Which of 8 crystals of four elements has a volume per atom of 22.8 Å³, within 0.4 Å³? Candidates are calculated one at a time with r2SCAN in the unnamed code.

The mean atomic mass of each candidate is already known and is listed below.

| candidate | structure | mean atomic mass (u) |
|---|---|---|
| ScAlBi2O6 | R3 | 59 |
| CaCuAuSn2 | P1 | 108 |
| RbNbWO6 | Imma | 51 |
| Zn3CdSO3 | Pm | 49 |
| ZnSiAsP | I2_12_12_1 | 50 |
| MnPb3Te2Se2 | Pm | 136 |
| Cs2TaNbO6 | P4/mmm | 64 |
| CdCu2SiSe4 | Aem2 | 73 |

Earlier results for crystals of four elements show that those with a higher mean atomic mass mostly have a larger volume per atom. This was used to guide the choice.

1. The first calculation is for RbNbWO6 and gives 15.5 Å³.
2. Too low a value calls for a higher mean atomic mass. The next candidate, CdCu2SiSe4 with 73 u, gives 22.8 Å³.

The result for CdCu2SiSe4, 22.8 Å³, meets the target of 22.8 Å³. In total two runs were needed.